This search looks for the biaxial strain in its plane that gives MoSeS (single layer) a band gap of 1.128 eV, within 0.020 eV. All runs use PBE+SOC in FLEUR MaX-R8.1. The crystal structures were relaxed beforehand with PBE. The available settings are 0, +0.5, +1 and +2 %. No others can be run.

At 0 %, the first calculation gives 1.478 eV.

An extreme setting was used for the first run. The value it gave was too high. The search can only move one way from there. +1 % came next. It gave 1.337 eV.

Drawing a straight line through the two latest runs points to about +2.48 %. So the next run is at +2 %, which gives 1.136 eV.

Target met: +2 % gives 1.136 eV. Runs made: three runs.